Tuning the volume per atom of Pb6TeSe2S3 (P4/mmm) by pressure

Question: at which pressure does the volume per atom of Pb6TeSe2S3 (P4/mmm) reach 28.083 Å³, within 0.050 Å³? Calculations with TPSS in VASP answer it. Only the following settings are available: 0, 0.5, 1 and 2 GPa.

First run: 0 GPa, giving 29.104 Å³. Because pressure lowers the volume per atom and the current value is too high, the next setting to try is 1 GPa. This yields 28.561 Å³. The last two runs define a straight line. It hits the target near 1.88 GPa. The run at 2 GPa, the nearest setting, gives 28.071 Å³. The target was 28.083 Å³. This result is within the tolerance, so the search ends.

The runs described so far are listed below in order.

| pressure (GPa) | volume per atom (Å³) |
|---|---|
| 0 | 29.104 |
| 1 | 28.561 |
| 2 | 28.071 |